Here we look for a crystal with a volume per atom of 22.9 Å³, within 0.2 Å³, among 9 crystals that contain sulfur. One candidate at a time is calculated with PBEsol using GPAW 26.7.0.

To guide the choice, the table below gives the known mean atomic mass for every candidate.

```
candidate  structure  mean atomic mass (u)
MgZnCd2S4       P3m1                    55
SiS2          P3_121                    31
GeSnS2        Cmc2_1                    64
ZrSO           P-4m2                    46
GaCdSbS4         I-4                    62
Li2S            Pnma                    15
BaHfS3          P3m1                    82
PbS2          I4/mcm                    90
Li8S            Immm                    10
```

Here a trend helps: among crystals that contain sulfur, a higher mean atomic mass mostly goes with a larger volume per atom, according to earlier results. This guides which candidate to try next.

To start, we calculate Li2S and obtain 14.3 Å³. That falls short, so the next candidate is PbS2, with a higher mean atomic mass of 90 u. Its result is 22.8 Å³. This crystal matches the target, which ends the search after two runs.